Question: at what biaxial strain in the (10-10) plane does the volume per atom of Co3Sn2S2 (R-3m) reach 16.062 Å³, within 0.040 Å³? I answered this with PBE calculations in GPAW. The setting can only take the values 0, +1.5, +3 and +4.5 %.

First run, at +4.5 %: 16.659 Å³. The last value is too high, and stretching a crystal usually gives it more volume. The next setting is therefore +1.5 %, with a result of 16.050 Å³. This meets the target within the tolerance. Total: two runs.